Among 10 crystals of space group P3m1 that contain sulfur, one with a maximum zone-centre phonon frequency without LO shift of 243.2 cm⁻¹ is sought, within 6.0 cm⁻¹. The maximum zone-centre phonon frequency without LO shift comes from MACE-MPA-0+D3(BJ) runs in MACE 0.3.16, one candidate after the other. The table lists the mean nearest-neighbour distance of each candidate, taken from earlier calculations.

```
candidate	mean nearest-neighbour distance (Å)
Mg2TeS	2.532
Mo4SeS7	2.419
Ga8Te3Se3S2	2.471
Hf2SeS3	2.555
Al8Te3Se3S2	2.487
Zn3Cd3Se5S	2.489
In8Te3Se3S2	2.698
Ga2In2Se3S	2.534
In4Se3S	2.629
ZnHg2Te2S	2.655
```

For crystals of space group P3m1 that contain sulfur, earlier results link a larger mean nearest-neighbour distance to a lower maximum zone-centre phonon frequency without LO shift in most cases, which helps pick the next candidate.

1. First: Mg2TeS. Result: 337.5 cm⁻¹.
2. Above the target. ZnHg2Te2S has a larger mean nearest-neighbour distance, 2.655 Å, and gives 243.1 cm⁻¹.

The result lies within the tolerance, so this is the crystal being sought.